The goal is an effective electron mass of 0.470 mₑ, within 0.090 mₑ, among 10 crystals of three elements. Each candidate is calculated in turn, using r2SCAN+rVV10 in VASP. All crystal structures used here come from an earlier relaxation with HSE06+D3.

The table below lists the minimum direct gap for each candidate, as known from earlier calculations.

```
candidate  structure  minimum direct gap (eV)
YSiTe3         P-31m                      1.3
In2TeSe        P-3m1                      0.6
As2Te2S         R-3m                      0.8
P2Te2S          R-3m                      0.8
H7C11N        P2_1/c                      2.3
AlSbI6          C2/m                      2.4
ScSiTe3        P-31m                      1.2
HgH6C2        P2_1/c                      4.6
AlSbBr6         C2/m                      3.2
AlSbCl6         C2/m                      4.0
```

Earlier results for crystals of three elements show that those with a larger minimum direct gap mostly have a larger effective electron mass. This guides the choice of candidates.

First up is AlSbCl6: 5.225 mₑ. With the result too high, we turn to In2TeSe, which has a smaller minimum direct gap (0.6 eV). Result: 0.108 mₑ. The value lies below the target. Next is As2Te2S, whose minimum direct gap of 0.8 eV is larger, and it gives 0.106 mₑ. This run on As2Te2S went the wrong way, showing that minimum direct gap is not the only factor. We continue the search. Since the result falls short, the next pick has a larger minimum direct gap: ScSiTe3 at 1.2 eV, yielding 0.520 mₑ. The search is therefore over: this crystal meets 0.470 mₑ.